The goal is the strain along [11-20] under uniaxial stress at which MnCo (R-3m) has a transverse strain of 0.457 %, to within 0.040 %. Runs use MACE-MPA-0 in MACE 0.3.16. Runs are only possible at the settings -2, -1, +1 and +2 %.

The first run, at +2 %, gives −0.369 %.

The current result is too low, and a crystal that is stretched in one direction usually shrinks across it. The search therefore moves to +1 % and obtains −0.199 %.

A straight line through the last two runs reaches the target at about −2.9 %. The nearest available setting is −2 %, which gives 0.478 %.

This matches the target of 0.457 % within tolerance. The search stops after three runs.

For reference, the runs described above are listed here in order of execution.

| strain (%) | transverse strain (%) |
|---|---|
| 2 | −0.369 |
| 1 | −0.199 |
| −2 | 0.478 |